Using PBEsol in VASP, we looked for the pressure at which the density of V2RuMo (Heusler) equals 9.386 g/cm³ to within 0.010 g/cm³. Runs are only possible at the following settings: 0, 1.5, 3, 4.5 and 6 GPa.

Starting from 0 GPa, the result is 9.181 g/cm³.

Our current value is too low. Physics points the way here: pressure raises the density. Following that, we moved to 3 GPa and obtained 9.284 g/cm³.

Drawing a straight line through the last two results puts the target near 6.0 GPa, so we run at 6 GPa, the closest setting available, and get 9.383 g/cm³.

That is close enough to the target of 9.386 g/cm³, and no further runs are needed.